Calculations with PBE in CP2K 2026.2, made for one candidate at a time, are to find which of 10 crystals of space group P3m1 has a mean nearest-neighbour distance of 2.76 Å, within 0.03 Å. For all candidates, the mean atomic mass is known beforehand. It is listed below.

<table>
<tr><th>candidate</th><th>mean atomic mass (u)</th></tr>
<tr><td>SiGe2C</td><td>46</td></tr>
<tr><td>Zn5HgS6</td><td>60</td></tr>
<tr><td>ScAl2Ga3N6</td><td>33</td></tr>
<tr><td>SiSn7</td><td>107</td></tr>
<tr><td>ZnSnO2</td><td>54</td></tr>
<tr><td>ZrNbSi</td><td>71</td></tr>
<tr><td>MgCd7Se8</td><td>90</td></tr>
<tr><td>HgZnTe2</td><td>130</td></tr>
<tr><td>NbWCN</td><td>76</td></tr>
<tr><td>ZrPbAsN</td><td>97</td></tr>
</table>

Among crystals of space group P3m1, a higher mean atomic mass has mostly gone together with a larger mean nearest-neighbour distance in earlier results, and the choice of candidates follows this trend. First, MgCd7Se8 is calculated. Its mean nearest-neighbour distance comes out as 2.68 Å. To raise the value, a crystal with a higher mean atomic mass is needed. ZrPbAsN, with 97 u, gives 2.49 Å. The rule of thumb fails for ZrPbAsN, whose result lies further from the target. Other things besides the mean atomic mass matter, and the search continues. Since the value is too low, HgZnTe2 is chosen next for its higher mean atomic mass of 130 u. It yields 2.75 Å. This crystal is therefore the one sought, and the search ends.